Calculations with LDA in CP2K, one candidate at a time, should find which of 12 point defects in crystals that contain molybdenum has a change in volume per atom of -1.04 % within 0.20 %.

For each candidate, the distance to the site's neighbours is already known from earlier calculations:

| candidate | crystal structure | defect | mean distance to neighbours (Å) |
|---|---|---|---|
| VMo3Te6S2 | Pmm2 | 8.33% Bi | 2.84 |
| Mo4Se3S5 | P3m1 | 5% As | 2.52 |
| TiMoTe2Se2 | P3m1 | Bi-doped, cell of 24 atoms | 2.86 |
| CrMoC2 | P6_3/mmc | 25% Co | 1.99 |
| Mo2Te3S | Cm | 8.33% P | 2.40 |
| TiMoTe3Se | P3m1 | 8.33% Cl | 2.45 |
| VMoSe3S | P3m1 | 16.7% P, −1% biaxial strain in the (0001) plane | 2.27 |
| Mo4Te3Se3S2 | P3m1 | Bi-doped, cell of 36 atoms | 2.87 |
| MoSeS | C2/m | Cl-doped, cell of 24 atoms | 2.47 |
| Mo4Te7S | P3m1 | 4.76% Cl | 2.44 |
| Mo4Te3SeS4 | P3m1 | 25% Cl | 2.52 |
| MoSnSe2S2 | P3m1 | Sb-doped, cell of 24 atoms | 2.80 |

Earlier results for point defects in crystals that contain molybdenum show that those with a larger distance to the site's neighbours mostly have a larger change in volume per atom, and this guides the choice of the next candidate.

1. A first calculation for VMoSe3S with 16.7% P yields -5.14 %.
2. Too low, so we pick a crystal with a larger distance to the site's neighbours, namely Sb-doped MoSnSe2S2 at 2.80 Å. It yields 3.63 %.
3. Too high, so we pick a crystal with a smaller distance to the site's neighbours, namely Mo4Te7S with 4.76% Cl at 2.44 Å. It yields -1.15 %.

This crystal is therefore the one the search looks for.